### Surface energy across films with (10-10) faces that contain sulfur

There are 8 films with (10-10) faces that contain sulfur to choose from. We want one whose surface energy is 1.03 J/m², to within 0.01 J/m². The surface energy is calculated for each candidate in turn, with LAMMPS at the Stillinger-Weber level. We already have mean nearest-neighbour distances for all candidates from earlier calculations. They are listed below.

\begin{tabular}{lrrr}
\hline
candidate & crystal structure & film & mean nearest-neighbour distance (Å) \\
\hline
Zn2CdHg3Se3S3(10-10) & P31m & 6.2 Å & 2.45 \\
Zn3Se2S(10-10) & P6\_3mc & 10.3 Å & 2.40 \\
Zn3Cd3TeSe3S2(10-10) & P31m & 6.3 Å & 2.46 \\
ZnS(10-10) & wurtzite & 6.7 Å & 2.34 \\
Zn2SeS(10-10) & P6\_3mc & 10.3 Å & 2.38 \\
Cd6TeSe2S3(10-10) & P31m & 6.5 Å & 2.56 \\
CdS(10-10) & P6\_3mc & 10.9 Å & 2.53 \\
HgS(10-10) & wurtzite & 14.4 Å & 2.54 \\
\hline
\end{tabular}

The choice is guided by earlier results for films with (10-10) faces that contain sulfur. They show that a larger mean nearest-neighbour distance mostly comes with a lower surface energy.

First up is HgS(10-10), with a surface energy of 0.57 J/m².

The result is below the target. The next candidate should have a smaller mean nearest-neighbour distance. We take ZnS(10-10), whose mean nearest-neighbour distance is 2.34 Å, and get 1.03 J/m².

This is the crystal the search was after. It took two runs to find it.